**Search over biaxial strain in the (0001) plane for a wanted volume per atom of CoNiO2 (R-3m)**

At which biaxial strain in the (0001) plane does the volume per atom of CoNiO2 (R-3m) reach 9.86 Å³ within 0.03 Å³? Determined by calculations with optB88-vdW in VASP. The available settings are limited to 0, +1.2, +2.4 and +3.6 %.

At +3.6 % the value is 10.19 Å³. The result is too high, and stretching a crystal usually gives it more volume. The search therefore continues with +2.4 %, giving 10.02 Å³. The last two runs, joined by a straight line, put the target near +1.3 %. At +1.2 %, the closest setting available: 9.84 Å³. The search is complete after three runs, as this result lies within tolerance.